Our target is a Fermi velocity of 4.5 ×10⁵ m/s for Re (hcp), within 0.1 ×10⁵ m/s, and the setting to vary is the biaxial strain in the (0001) plane. Each run is a PBEsol calculation in Elk. Any answer has to come from a short list, since runs are available at -2.4, -1.2, 0, +1.2 and +2.4 % and nowhere in between.

At 0 %, the starting point, the result is 5.2 ×10⁵ m/s.

This is above the target, but one run alone cannot say in which direction to move. A second run at +2.4 % gives 4.5 ×10⁵ m/s. That is within the tolerance, so the search stops here.